**Searching among crystals that contain nitrogen for a particular minimum direct gap**

Among 12 crystals that contain nitrogen, I looked for a minimum direct gap of 3.254 eV to within 0.100 eV, calculating one candidate at a time with PBEsol+D3(BJ) in SIESTA.

Before choosing, it helps to look at the mean nearest-neighbour distance of the candidates, which earlier calculations have already supplied. The table below gathers them.

```
candidate    structure  mean nearest-neighbour distance (Å)
H6CNF              R3m                                1.154
CaSi6N8           Imm2                                1.767
GaN           wurtzite                                1.943
Sr2IN             R-3m                                2.797
LiNO3             R-3c                                1.439
Al2InN3          I-4m2                                1.941
SrSi6N8           Imm2                                1.781
BaSi6N8           Imm2                                1.787
Ga2InN3           Imm2                                1.976
GaN        zinc blende                                1.944
Si3N4           P6_3/m                                1.734
P3N5              Imm2                                1.675
```

For crystals that contain nitrogen, earlier results show a clear tendency: a larger mean nearest-neighbour distance mostly comes with a smaller minimum direct gap. I let this guide the choice.

I began with P3N5 and got 2.872 eV.

That is too low, so next comes a crystal with a smaller mean nearest-neighbour distance: LiNO3, with 1.439 Å. It gives 3.210 eV.

So this is the crystal the search was meant to find.